Finding the biaxial strain in the (0001) plane that gives YSi2 (P6/mmm) its target mean nearest-neighbour distance

This memo tracks a search: for YSi2 (P6/mmm), what biaxial strain in the (0001) plane brings the mean nearest-neighbour distance to 2.604 Å within 0.003 Å? Each run uses PBEsol in VASP. The settings available for runs are 0, +1, +2 and +3 %, and only those.

We start at 0 % and get 2.584 Å.

So far the result is too low. We know that stretching a crystal usually moves its atoms apart, so that points to +2 % as the next setting. It gives 2.622 Å.

A linear estimate from the last two points puts the target near +1.1 %, so we run the closest setting, +1 %, and get 2.603 Å.

That result is within the tolerance, which wraps up the search after three runs.